The aim is the biaxial strain in the (111) plane at which HfTa3C4 (Pm-3m) has a volume per atom of 11.992 Å³ (tolerance 0.020 Å³). Runs were done with RPBE in GPAW. The setting can only take the values 0, +1, +2 and +3 %.

I began at 0 % and got 11.691 Å³. Current result: too low. Stretching a crystal usually gives it more volume, so the correction points one way, and +1 % is the next run. It gives 11.846 Å³. From a linear estimate the target lies at about +1.9 %, so next is +2 %, the closest available. It gives 12.003 Å³. That is within the tolerance of the target, so the search stops here after three runs.